At which biaxial strain in the (010) plane does the density of TaNb2VO10 (P1) equal 5.021 g/cm³, within 0.010 g/cm³? Calculations with MACE-MPA-0 in MACE 0.3.16 settle it. The search is limited to -4.5, -3, -1.5 and 0 %. Runs cannot be made at any other setting.

The opening run uses 0 %. It yields 4.873 g/cm³.

The value so far is too low. It is known that stretching a crystal usually lowers its density. The next setting is therefore -3 %. It gives 5.017 g/cm³.

That is close enough to 5.021 g/cm³. No further runs are needed.